Find the biaxial strain in the (001) plane for which the density of ZnSn3O4 (Pmm2) equals 6.008 g/cm³, within 0.010 g/cm³. The calculations use PBE+D3(BJ) and run in GPAW 26.7.0. A calculation is possible at -2.25, -1.5, -0.75 and 0 %, but at no other setting.

Start with −2.25 %. The calculation returns 6.094 g/cm³. The value so far is too high. We know that stretching a crystal usually lowers its density. So the next setting is −0.75 %, on the side this points to. It gives 5.932 g/cm³.

The last two runs define a straight line. On it, the target lies at roughly −1.45 %. The closest setting we can use is −1.5 %, which gives 6.010 g/cm³. This is within the tolerance, so the search ends.

The table below lists all runs described above, in the order in which they were made.

```
strain (%)  density (g/cm³)
−2.25                 6.094
−0.75                 5.932
−1.5                  6.010
```